The biaxial strain in the (0001) plane at which the maximum atomic spin moment of CrCuAsI (R3m) reaches 3.58 μB, within 0.01 μB, was determined from PBE calculations performed with CP2K. Only the settings 0, +1, +2 and +3 % could be sampled in the calculations.

The first calculation, performed at +2 %, yielded 3.61 μB. A second run at +1 % was made to determine the direction, since the first value was too high. It yielded 3.58 μB. The deviation from the target of 3.58 μB is smaller than the tolerance, and the search was stopped at this point.